We look among 15 crystals that contain oxygen for one whose density is 5.72 g/cm³, to within 0.10 g/cm³. Each candidate is calculated separately with AM05 in Quantum ESPRESSO. Known beforehand, the mean atomic mass of the candidates:

```
candidate         structure  mean atomic mass (u)
ZnCdSn2O6                R3                    51
SiO2                 rutile                    20
La2MgO4              I4/mmm                    52
MgRh2O4              spinel                    42
BaMoO3     cubic perovskite                    56
KNaTaNbO6              Pmmm                    43
ScZnInO4                R3m                    41
NiO             zinc blende                    37
PrO2               fluorite                    58
InHgO                P4/mmm                   110
LaYAl2O6             P4/mmm                    38
MgTa2SnO8              Amm2                    53
NaNbO3                 P4mm                    33
SrTiO3                 P4mm                    37
WO3               ReO3 type                    58
```

Among crystals that contain oxygen, a higher mean atomic mass has mostly gone with a higher density in earlier results, so the search uses that.

We start with La2MgO4, which gives 6.47 g/cm³.

Too high, so we go to a lower mean atomic mass: ScZnInO4 (41 u), which gives 5.44 g/cm³.

A straight line through the last two results puts the target at a mean atomic mass of about 44 u. Of the candidates left, KNaTaNbO6 comes nearest, at 43 u, and gives 5.71 g/cm³.

That matches the target of 5.72 g/cm³, so this crystal is the one, found after three runs.